Goal: find the biaxial strain in the (010) plane at which CuAsS (Pnma) has a density of 5.125 g/cm³ (±0.005 g/cm³). All runs used LDA in CP2K. Runs are only available at -1, -0.5, 0, +0.5 and +1 %.

I started at 0 % and got 5.096 g/cm³. So far the result is too low. Because stretching a crystal usually lowers its density, the setting moves to −1 %, which gives 5.148 g/cm³. A straight line through the last two runs reaches the target at about −0.56 %. The nearest available setting is −0.5 %, which gives 5.122 g/cm³. That is within the tolerance, so the search stops here.